Which of 14 crystals that contain gallium has a volume per atom of 9.49 Å³, within 0.90 Å³? The volume per atom is calculated for one candidate at a time with MACE-MPA-0 in MACE. The mean atomic mass of each candidate is known in advance and given below.

| candidate | structure | mean atomic mass (u) |
|---|---|---|
| AlGa7Sb2N6 | Pm | 52.66 |
| TiGa | P4/mmm | 58.80 |
| TaGaO4 | P2/c | 52.44 |
| AlGa7Sb3As5 | Cm | 78.43 |
| Ga2InSbAs2 | I-4m2 | 87.64 |
| Ga2CdO4 | R3m | 45.12 |
| GaIn3Sb3P | Cm | 101.30 |
| Li3AlGa2O6 | P-31m | 23.60 |
| AlGaBi2 | P-4m2 | 128.67 |
| Ga8As7P | Cm | 69.58 |
| AlGa5P6 | P3m1 | 46.79 |
| Ga3AsP2 | I-4m2 | 57.67 |
| Ga3Ag2 | P-3m1 | 84.98 |
| GaIn4Sb4P | Cm | 104.70 |

Earlier results for crystals that contain gallium show that those with a higher mean atomic mass mostly have a larger volume per atom. This guides the choice. The first calculation, for AlGa5P6, gives a volume per atom of 20.97 Å³. The value is too high. Moving to a lower mean atomic mass, we take Li3AlGa2O6, whose mean atomic mass is 23.60 u, and obtain 9.07 Å³. The result meets the target, so this crystal ends the search.